Among 9 films with (11-20) faces, the task is to find a crystal whose ionisation energy is 4.586 eV to within 0.100 eV. The ionisation energy is calculated with PBE, in the unnamed plane-wave code, candidate by candidate.

The band gap of each candidate, from earlier calculations, is listed below.

| candidate | crystal structure | film | band gap (eV) |
|---|---|---|---|
| SnPbSe2(11-20) | R-3m | 8.7 Å | 0.97 |
| YScInN3(11-20) | P3m1 | 5.0 Å | 0.42 |
| LaGaO3(11-20) | R-3c | 11.2 Å | 2.59 |
| MgZn3Se2S2(11-20) | P3m1 | 6.0 Å | 2.41 |
| BN(11-20) | wurtzite | 3.8 Å | 2.18 |
| Ga3InSb4(11-20) | R3m | 6.7 Å | 0.15 |
| Cd3Hg2SeS4(11-20) | R3m | 6.4 Å | 1.27 |
| Cd5Te4Se(11-20) | R3m | 6.9 Å | 1.43 |
| K2PtC2(11-20) | P-3m1 | 7.8 Å | 0.38 |

For films with (11-20) faces, earlier data link a larger band gap to a higher ionisation energy in most cases, and this steers the selection.

The search starts with Cd3Hg2SeS4(11-20), which gives 5.715 eV.

That is too high. The next candidate has a smaller band gap: YScInN3(11-20) (0.42 eV), which gives 3.579 eV.

The straight line through the two latest results meets the target at a band gap near 0.82 eV. The next candidate, SnPbSe2(11-20) (0.97 eV), returns 4.636 eV.

That matches the target of 4.586 eV within the tolerance, so this is the crystal looked for, found after three runs.